To locate the biaxial strain in the (100) plane at which GeSnO4 (P2_1/c) attains a band gap of 0.526 eV within 0.010 eV, we performed PBE calculations in CP2K 2026.2 at several settings. Within the present set of calculations, the setting can take only the values -1.5, -0.75, 0, +0.75 and +1.5 %, and values in between are not accessible.

Starting at 0 %, we obtain 0.582 eV. The first value is above the target, and to learn which direction to take, we perform a second run at −0.75 %, where the result is 0.639 eV.

A straight line through the last two runs reaches the target at about +0.74 %. The nearest available setting is +0.75 %, and there the calculation gives 0.530 eV. That is close enough to the target, so the search stops at this point, having taken three runs.

The runs described above are listed in the table below in the order in which they were carried out.

```
strain (%),band gap (eV)
0,0.582
-0.75,0.639
0.75,0.530
```